Searching crystals of space group Pnma for a target net spin moment per atom

Which of 16 crystals of space group Pnma has a net spin moment per atom of 0.999 μB, within 0.080 μB? The net spin moment per atom is calculated for one candidate at a time. The calculations use PBE+U in VASP. Each candidate's volume per atom comes from an earlier calculation. The table gathers these values.

| candidate | volume per atom (Å³) |
|---|---|
| SrNi2O4 | 11.1 |
| MnSiPbO4 | 14.7 |
| GdSO4F | 14.1 |
| EuHfS3 | 23.1 |
| KCoPbO4 | 17.7 |
| CoBiO3 | 12.1 |
| EuTlCo | 23.6 |
| GdGaPd2 | 19.0 |
| GdCu5Pt | 15.4 |
| FeNiSiO4 | 11.0 |
| MgCoSiO4 | 10.7 |
| EuGaNi2 | 17.9 |
| FeCuSiO4 | 11.3 |
| Gd3NiGe2 | 23.2 |
| GdAl3Ni | 17.8 |
| SrGaFeO4 | 11.6 |

For crystals of space group Pnma, earlier results link two properties. When the volume per atom is larger, the net spin moment per atom is mostly larger. The search follows this trend. First comes CoBiO3. Its result is 0.000 μB. The value falls short. So the search moves to a larger volume per atom. Next is GdCu5Pt, with 15.4 Å³. It yields 1.025 μB. The result for GdCu5Pt is 1.025 μB. That is within the tolerance. The search ends after two runs.